Our goal here: a density of 10.247 g/cm³ for Ni2Pd (P-3m1), within 0.008 g/cm³, by choosing the right strain along [0001] under uniaxial stress. All runs are done with PBEsol in GPAW. The settings we are able to run are -1, 0, +1 and +2 %, and no others.

We start at 0 % and get 10.292 g/cm³. It helps to remember that stretching a crystal usually lowers its density. Our value is too high, so +1 % is the next setting on the right side, and it gives 10.242 g/cm³. That is close enough to 10.247 g/cm³, and the search ends after two runs.